Tuning the mean nearest-neighbour distance of RbAgAu6S4 (Cm) by strain along [010] under uniaxial stress

At what strain along [010] under uniaxial stress is the mean nearest-neighbour distance of RbAgAu6S4 (Cm) equal to 2.4421 Å, within 0.0007 Å? PBE calculations in VASP give the answer. The search is limited to -1, 0, +1 and +2 %, as runs at other settings are not possible.

A run at 0 % yields 2.4383 Å.

+1 % comes next, because stretching a crystal usually moves its atoms apart and the value so far is too low. It gives 2.4421 Å.

The result lies within the tolerance, so no further run is needed.